**Search among crystals of two elements for a set minimum direct gap**

The aim is to find, among 10 crystals of two elements, one with a minimum direct gap of 14.770 eV to within 0.200 eV. Each candidate is calculated in turn with G0W0@LDA in ABINIT. Before these calculations, all structures were relaxed with a different method, LDA.

We start from the mean atomic mass of each candidate, already available and shown below.

| candidate | mean atomic mass (u) |
|---|---|
| LiF (rock salt) | 13 |
| SiO2 (rutile) | 20 |
| GeO2 (Fd-3m) | 35 |
| ZrO2 (P4_2/nmc) | 41 |
| MgO (wurtzite) | 20 |
| ZrO2 (fluorite) | 41 |
| GaAs (zinc blende) | 72 |
| AlAs (zinc blende) | 51 |
| CsCl (CsCl type) | 84 |
| GaN (zinc blende) | 42 |

For crystals of two elements, earlier results link a higher mean atomic mass to a smaller minimum direct gap in most cases. Candidates are picked with this in mind. We begin with GaN, which gives 3.279 eV. This is too low, so the next candidate has a lower mean atomic mass: LiF, with 13 u. It gives 14.874 eV. With this, the crystal that was looked for is found.